# Si2C (P3m1): pressure needed for a given volume per atom

Target: a volume per atom of 12.412 Å³ (within 0.030 Å³) for Si2C (P3m1). The pressure is varied and each setting is calculated with MACE-MPA-0 in MACE 0.3.16. The entries for this crystal cover 0, 2, 4 and 6 GPa and no other settings.

At 0 GPa, the starting point, the result is 12.774 Å³. The value so far is too high. Since pressure lowers the volume per atom, the next run uses 2 GPa, which gives 12.590 Å³.

A linear estimate through the last two points gives about 3.9 GPa, so the next run is at 4 GPa. It yields 12.424 Å³. This value is close enough to 12.412 Å³, so no further runs are needed. Total: three runs.